Here is how I found the strain along [001] under uniaxial stress at which HfO2 (Pca2_1) has an effective electron mass of 1.900 mₑ, to within 0.010 mₑ. All runs were done with r2SCAN in the unnamed plane-wave code. I should add that I can only run the calculations at -2.25, -1.5, -0.75 and 0 % and at nothing in between.

My starting point was 0 %, and the result there was 1.985 mₑ. With the first run at the very end of the range and its value too high, there was just one direction left to go. −1.5 % came next and gave 1.835 mₑ. The last two runs, joined by a straight line, point to about −0.85 %. I ran the nearest setting available, −0.75 %, which came out at 1.903 mₑ. Since this lies within the tolerance, the search was complete after three runs.